### Adjusting pressure to bring PtSn4Te10 (P-3m1) to a target lattice parameter c

I want the pressure at which PtSn4Te10 (P-3m1) has a lattice parameter c of 28.0044 Å, to within 0.0500 Å. The runs are rev-vdW-DF2 calculations in VASP 6.6.1. I can only run the calculations at 0, 2, 4, 6 and 8 GPa.

I start at 0 GPa, which gives 28.7728 Å. Pressure usually shortens the lattice parameters. With the current value too high, that points me to 4 GPa, and the run there gives 28.1880 Å.

A straight line through the last two runs reaches the target at about 5.3 GPa. The nearest available setting is 6 GPa, which gives 28.0051 Å. This is close enough to 28.0044 Å, and the search ends.

The table below gives every run in the order it was made.

| pressure (GPa) | c (Å) |
|---|---|
| 0 | 28.7728 |
| 4 | 28.1880 |
| 6 | 28.0051 |